Search over pressure for a target density of LaTaSi2O8 (I-4m2)

The aim was to find the pressure at which the density of LaTaSi2O8 (I-4m2) reached 6.082 g/cm³, within 0.010 g/cm³. This was answered with PBEsol calculations in the unnamed code. Only the settings 0, 2.5, 5 and 7.5 GPa were available for the runs.

The run at 2.5 GPa came first and gave 6.016 g/cm³.

So far the value had been too low. It is known that pressure raises the density. On that basis 7.5 GPa was chosen next, and it gave 6.157 g/cm³.

From the last two runs, a linear estimate pointed to about 4.8 GPa. At 5 GPa, the nearest setting available, the result was 6.088 g/cm³.

This was close enough to 6.082 g/cm³, and the search was closed after three runs.